This section locates the biaxial strain in the (10-10) plane at which the calculated minimum direct gap of HfSiGe4N8 (R3m) equals 2.84 eV, within 0.02 eV. All runs use HSE06@PBE in GPAW 26.7.0. All structures had been relaxed with r2SCAN prior to these calculations. Only the settings -1.6, -0.8, 0, +0.8 and +1.6 % are admissible for the calculations.

The search begins at 0 %, with a result of 3.16 eV. Too high, but a single point leaves the direction open, so a second run follows at +0.8 %. It yields 3.01 eV. From a straight line through the last two runs, the target lies near +1.71 %. Running at the nearest setting, +1.6 %, yields 2.84 eV. This value falls inside the tolerance, which concludes the search.

For reference, each run is listed below in order of execution.

```
strain (%)	minimum direct gap (eV)
0	3.16
0.8	3.01
1.6	2.84
```